Among 9 crystals that contain indium, which one has a band gap of 1.254 eV, to within 0.080 eV? Each candidate is calculated in turn with PBEsol, using FLEUR. Each crystal structure was first relaxed with PBE, and the calculations were then performed on the relaxed structures.

Each candidate is listed below together with its mean atomic mass, which is known in advance.

| candidate | mean atomic mass (u) |
|---|---|
| InAuTe2 (P3m1) | 141.75 |
| Li2GdIn (Heusler) | 71.49 |
| Zn2Al2GaInO8 (C2/m) | 35.52 |
| ScAlIn2O6 (P-6m2) | 39.76 |
| InAuSn2 (P-3m1) | 137.30 |
| In3Cu4Sn (Pmm2) | 89.67 |
| AlInO3 (R-3c) | 37.96 |
| InP (zinc blende) | 72.90 |
| Cs2InAuBr6 (Fm-3m) | 105.70 |

Previous work on crystals that contain indium shows that a higher mean atomic mass mostly comes with a smaller band gap, which gives us a sensible order in which to try the candidates.

1. The search begins with InAuTe2, for which the result is 0.000 eV.
2. This is too low, so the next candidate should have a lower mean atomic mass: In3Cu4Sn, with 89.67 u. It gives 0.000 eV.
3. To bring the value up, we pick a crystal with a lower mean atomic mass: ScAlIn2O6, at 39.76 u. This gives 1.969 eV.
4. Too high. A higher mean atomic mass should help, so Li2GdIn is next, with a mean atomic mass of 71.49 u. It gives 0.000 eV.

After four runs, the search stops without a match. Judging by the results so far and the rule that guided the search, the crystal we want should have a mean atomic mass between 39.76 u and 71.49 u, but none of the untried candidates falls in that range. The closest result was that of ScAlIn2O6, at 1.969 eV.